The task is to find the pressure at which the band gap of MgZn2O3 (R3) reaches 3.32 eV, within 0.02 eV. We answer this with HSE06@PBE calculations in GPAW 26.7.0. The crystal structures were relaxed beforehand with PBEsol, a different method from the one used for these values. In this workflow the setting can take the values 0, 5, 10 and 15 GPa and nothing in between.

The search begins with a run at 15 GPa, which gives 3.63 eV.

The first run used the setting at one end of the available range, and its result was too high. That leaves only the settings on one side, so the workflow moves on to 5 GPa, which gives 3.43 eV.

The linear estimate from the last two runs is about -0.5 GPa, so the next run is at 0 GPa, the nearest available setting. It gives 3.31 eV.

With that, the target is reached within the tolerance and the workflow stops.